### Determination of the thickness of a film with (0001) faces at which Rh2O3 (R-3c) attains a prescribed mean nearest-neighbour distance

For Rh2O3 (R-3c), the thickness of a film with (0001) faces is sought at which the mean nearest-neighbour distance equals 1.934 Å within a tolerance of 0.004 Å. The calculations are done with MACE-MPA-0 in MACE 0.3.16. The settings for which runs can be made are limited to 4.7, 9.3, 14 and 18.7 Å. Values between or beyond these cannot be calculated.

The search begins at 9.3 Å, where the result is 1.970 Å.

As the value exceeds the target and one point gives no direction, a second calculation is carried out at 18.7 Å. It yields 2.012 Å.

Since the last step went the wrong way, 4.7 Å, on the opposite side, is tried next. The result is 1.934 Å.

The target is thus met within the tolerance, and the search concludes after three runs.

For reference, all runs are collected in the following table in the sequence in which they were made.

```
thickness (Å)	mean nearest-neighbour distance (Å)
9.3	1.970
18.7	2.012
4.7	1.934
```